### Finding the pressure that gives KHf2BiO6 (Amm2) a target mean nearest-neighbour distance

The question addressed here is what pressure gives KHf2BiO6 (Amm2) a mean nearest-neighbour distance of 2.085 Å, to within 0.002 Å. Each step is a calculation with PBEsol, carried out in VASP 6.6.1. The available settings are limited to 0, 5, 10 and 15 GPa.

The search begins at 0 GPa, which yields 2.128 Å. The current value is too high, and pressure usually brings the atoms closer together. The search therefore continued with 10 GPa, which produced 2.099 Å. The last two runs, joined by a straight line, point to about 14.8 GPa. Taking the nearest available setting, 15 GPa, gives 2.085 Å. This is within the tolerance of the target, so the search ends here.